For Si3Ge3N8 (R-3m), the share of Si replaced by Sn is sought at which the formation energy equals -0.233 eV/atom within a tolerance of 0.030 eV/atom. The calculations use PET-OMAD-S in UPET. At settings other than 0, 33.3, 66.7 and 100 %, no runs could be done.

At 0 %, the first calculation yields -0.592 eV/atom. Since the search began at an end of the range and the result there is too low, only one side of the range is left to examine. The calculation at 66.7 % gives -0.219 eV/atom. This lies within the tolerance, and the search ends after two runs.